Search over strain along [0001] under uniaxial stress for a target transverse strain in CaH12Br2O6 (P321)

Sought here is the strain along [0001] under uniaxial stress at which CaH12Br2O6 (P321) attains a transverse strain of 0.122 %, within 0.020 %, as calculated with PBEsol in VASP 6.6.1. For this search, the permitted settings are -1, -0.5, +0.5 and +1 % and no others.

With the first setting, +1 %, the value is −0.159 %.
It is known that a crystal that is stretched in one direction usually shrinks across it. As the current value is too low, the next setting is +0.5 %, and it gives −0.078 %.
Drawing a straight line through the last two results puts the target near −0.73 %, so the next run is at −0.5 %. It gives 0.109 %.
That is close enough to 0.122 %, so the search stops after three runs.

Listed in the following table are all runs, in the order they were made.

| strain (%) | transverse strain (%) |
|---|---|
| 1 | −0.159 |
| 0.5 | −0.078 |
| −0.5 | 0.109 |